Among 11 crystals that contain antimony, one with a minimum optical phonon frequency of 72.4 cm⁻¹, within 3.0 cm⁻¹, is sought. Calculations with r2SCAN in VASP 6.6.1 are run one candidate at a time. We start from known values of the bulk modulus. Earlier calculations give them for all candidates, as listed below.

```json
[
  {"candidate": "AlInSbN", "structure": "P3m1", "bulk modulus (GPa)": 73.58},
  {"candidate": "In2SbAs", "structure": "R3m", "bulk modulus (GPa)": 48.87},
  {"candidate": "CsHgSb", "structure": "P6_3/mmc", "bulk modulus (GPa)": 23.05},
  {"candidate": "AlCdSbSe", "structure": "R3m", "bulk modulus (GPa)": 52.98},
  {"candidate": "CaMg2Sb2", "structure": "P-3m1", "bulk modulus (GPa)": 43.54},
  {"candidate": "GaIn3Sb4", "structure": "Amm2", "bulk modulus (GPa)": 45.26},
  {"candidate": "Al2InSb3", "structure": "P3m1", "bulk modulus (GPa)": 51.68},
  {"candidate": "B2SbAs", "structure": "R3m", "bulk modulus (GPa)": 118.60},
  {"candidate": "AlB2Sb3", "structure": "Imm2", "bulk modulus (GPa)": 81.59},
  {"candidate": "Sr3SbN", "structure": "Pm-3m", "bulk modulus (GPa)": 50.17},
  {"candidate": "InNiSb", "structure": "half-Heusler", "bulk modulus (GPa)": 95.41}
]
```

For crystals that contain antimony, earlier results link the bulk modulus and the minimum optical phonon frequency. A higher bulk modulus mostly means a higher minimum optical phonon frequency. The choice of candidates follows this rule. For AlInSbN, the first candidate, the calculated minimum optical phonon frequency is 65.5 cm⁻¹. This is under the target. Next is AlB2Sb3, with a higher bulk modulus of 81.59 GPa. The result is 73.7 cm⁻¹. This is the crystal we were looking for. No more candidates are needed.